Which of the crystals that contain indium has the wanted band gap

Here, 14 crystals that contain indium are candidates, and the task is to find one whose band gap is 1.60 eV, within 0.20 eV. Band gap is calculated for each in turn with r2SCAN+D3(BJ)-ATM in the unnamed code.

For the candidates, earlier calculations provide the formation energy listed here.

<table>
<tr><th>candidate</th><th>structure</th><th>formation energy (eV/atom)</th></tr>
<tr><td>GaInS2</td><td>P-6m2</td><td>-0.77</td></tr>
<tr><td>GaInF6</td><td>R-3</td><td>-2.87</td></tr>
<tr><td>Al2Ga2InN5</td><td>Imm2</td><td>-0.92</td></tr>
<tr><td>Ga3In5Te2Se2S4</td><td>P3m1</td><td>-0.61</td></tr>
<tr><td>InClO</td><td>Fddd</td><td>-1.41</td></tr>
<tr><td>InCuTe2</td><td>I-42d</td><td>-0.34</td></tr>
<tr><td>In4SbP3</td><td>P-43m</td><td>-0.28</td></tr>
<tr><td>Al3InO6</td><td>R-3</td><td>-2.89</td></tr>
<tr><td>In2O3</td><td>Pbcn</td><td>-1.85</td></tr>
<tr><td>Al2InBSb4</td><td>R3m</td><td>0.08</td></tr>
<tr><td>In4SbAsP2</td><td>Pmm2</td><td>-0.29</td></tr>
<tr><td>In6Sb2As3P</td><td>Cm</td><td>-0.08</td></tr>
<tr><td>Al2InBP4</td><td>R3m</td><td>-0.31</td></tr>
<tr><td>In2SeS</td><td>Pmn2_1</td><td>-0.70</td></tr>
</table>

The choice is guided by earlier results for crystals that contain indium: those with a higher formation energy mostly have a smaller band gap. Starting with GaInF6, the band gap comes out as 5.55 eV. Ga3In5Te2Se2S4 follows, as its formation energy of -0.61 eV/atom is higher and the last result was too high. The result is 0.35 eV. Drawing a straight line through the last two results points to a formation energy of about -1.15 eV/atom. Al2Ga2InN5, with -0.92 eV/atom, is nearest among those left and gives 1.95 eV. The last two results, joined by a straight line, suggest a formation energy near -0.85 eV/atom. Next is GaInS2 (-0.77 eV/atom), the closest remaining, with 1.57 eV. This is within the tolerance of the target, so this crystal is the one sought.